# Screening films with (110) faces for a target minimum direct gap

The task is to find, among 13 films with (110) faces, a crystal whose minimum direct gap is 1.075 eV to within 0.100 eV. The minimum direct gap is computed with PBE in Quantum ESPRESSO, one crystal after another. The mean nearest-neighbour distance of every candidate is already known from previous calculations. The values are collected here:

```
candidate       crystal structure                    film  mean nearest-neighbour distance (Å)
Al3As2P(110)                    –  12 Å, P at the surface                                 2.42
AlP(110)              zinc blende                  17.5 Å                                 2.37
YSc2In2N5(110)               I4mm                   4.7 Å                                 2.22
PbSnS2(110)                Pmc2_1                   8.9 Å                                 2.65
BeS(110)              zinc blende                   8.6 Å                                 2.06
InBi(110)             zinc blende                   4.8 Å                                 2.93
AlAs(110)             zinc blende                  10.1 Å                                 2.46
CaSO4(110)                  F-43m                   9.1 Å                                 1.59
ZnSe(110)             zinc blende                   6.1 Å                                 2.43
Ba2YNbO6(110)               Fm-3m                   6.0 Å                                 2.12
Ba3ZnP2S(110)              P4/mmm                  16.5 Å                                 2.73
BN(110)               zinc blende                   5.1 Å                                 1.49
GaN(110)              zinc blende                   9.6 Å                                 1.93
```

For films with (110) faces, earlier results suggest a simple rule: a larger mean nearest-neighbour distance usually means a smaller minimum direct gap. We let this rule steer the search.

The first candidate is BN(110), and its minimum direct gap comes out as 3.328 eV.

That is too high, so the next candidate has a larger mean nearest-neighbour distance: AlP(110), with 2.37 Å. It gives 1.562 eV.

Drawing a straight line through the last two results, we expect the target at a mean nearest-neighbour distance of roughly 2.61 Å. We take PbSnS2(110) (2.65 Å) and obtain 1.307 eV.

From the last two results, a linear estimate gives a mean nearest-neighbour distance of about 2.90 Å. Among the crystals not yet calculated, InBi(110) is closest with 2.93 Å. Its result is 1.055 eV.

That makes it the crystal we set out to find.